### Finding the right share of Ti replaced by Sc for a chosen density of states near the Fermi level in TiB2 (P6/mmm)

At which share of Ti replaced by Sc does the density of states near the Fermi level of TiB2 (P6/mmm) reach 0.295 states/eV per atom, within 0.009 states/eV per atom? Calculations with PBEsol in VASP can answer this. Runs were possible at a fixed set of settings only. These were 0, 33.3, 66.7 and 100 %.

The search begins at 0 %, with a result of 0.130 states/eV per atom.

The search began at an extreme setting. The result came out too low. Only settings on one side can raise it, so 33.3 % is next. The new value is 0.201 states/eV per atom.

A straight line through the last two runs hits the target at about 77 %. The nearest available setting is 66.7 %. It gives 0.270 states/eV per atom.

That step went the right way but not far enough. So we go on to 100 %. It gives 0.301 states/eV per atom.

That is within the tolerance, and the search ends.

To hit 0.295 states/eV per atom exactly, the setting would be roughly 93.6 %, judging by interpolation between the runs.